Here the search runs over 11 crystals that contain aluminium. The aim is a band gap of 4.933 eV, within 0.100 eV, and each candidate is calculated separately with HSE06@PBE in GPAW. The geometry of each crystal comes from an earlier relaxation with PBE, which is a different method from the one used here. The mean atomic mass is already known for all candidates. It is listed in the following table.

| candidate | structure | mean atomic mass (u) |
|---|---|---|
| AlGaB4As6 | Cm | 49.1 |
| Al2InN3 | Pm | 35.1 |
| Al2O3 | Ia-3 | 20.4 |
| Al4AsP3 | P-4m2 | 34.5 |
| InAlN2 | Pna2_1 | 42.5 |
| Al2GaInAsP3 | Pmm2 | 50.8 |
| Al2SbAs | Pmc2_1 | 62.7 |
| Ca2NbAlS6 | R3 | 39.2 |
| AlGaIn2AsP3 | Cm | 61.8 |
| GaAlP2 | P-4m2 | 39.7 |
| Al6WO12 | R-3 | 28.3 |

Within crystals that contain aluminium, earlier results show a higher mean atomic mass mostly paired with a smaller band gap, and this is what guides the choice here. The first candidate is Al2O3, whose band gap comes out as 6.995 eV. Too high. Following the rule of thumb, we choose Al2InN3, whose mean atomic mass of 35.1 u is higher, and find 2.704 eV. Joining the last two results by a straight line, we expect the target at a mean atomic mass of about 27.5 u. Among those left, Al6WO12 (28.3 u) is nearest and gives 4.893 eV. This crystal satisfies the search, which ends here after three runs.